The transverse strain of TaSi3C4 (P3m1) as a function of strain along [0001] under uniaxial stress: locating a target value

Our question concerns TaSi3C4 (P3m1): which strain along [0001] under uniaxial stress yields a transverse strain of -0.252 % within 0.030 %? We proceed by running PBE calculations in VASP. Since calculations could be done at -1.6, -0.8, +0.8 and +1.6 % only, the question must be answered among these values.

Starting at -0.8 %, we find 0.152 %. Because a crystal that is stretched in one direction usually shrinks across it and the current value is too high, the search moves to +0.8 %. The result there is -0.134 %. Fitting a straight line to the last two runs puts the target at about +1.46 %. We take +1.6 %, as close as we can get, and find -0.266 %. This is within the tolerance, so the search ends here.